The question is at which biaxial strain in the (001) plane the strain normal to the plane of InN (rock salt) equals 1.386 %, to within 0.100 %. It is answered by PBEsol calculations carried out in VASP. Runs are available only at the following settings: -1.5, -0.75, +0.75 and +1.5 %.

Run 1, at +0.75 %: −0.644 %.
Because a crystal that is stretched in a plane usually gets thinner across it, and the value obtained so far is too low, the search moves to −1.5 %. This run gives 1.361 %.
The search is terminated: the tolerance is satisfied after two runs.